The density of AlInAs2 (R3m) as a function of pressure

The question for AlInAs2 (R3m) is which pressure puts its density at 4.902 g/cm³, allowing 0.030 g/cm³ either way. We find out with PBEsol calculations in GPAW 26.7.0. Calculations were possible only at 0, 2, 4 and 8 GPa.

The search begins at 0 GPa, with a result of 4.768 g/cm³. The value so far is too low. Since pressure raises the density, the next setting should lie on the side that corrects this, so we try 4 GPa, which gives 5.040 g/cm³. A straight line through the last two runs reaches the target at about 2.0 GPa. The nearest available setting is 2 GPa, which gives 4.910 g/cm³. Since the result now agrees with the target within the tolerance, no further runs are needed.

The table below lists all the runs described above, in the order in which they were made.

| pressure (GPa) | density (g/cm³) |
|---|---|
| 0 | 4.768 |
| 4 | 5.040 |
| 2 | 4.910 |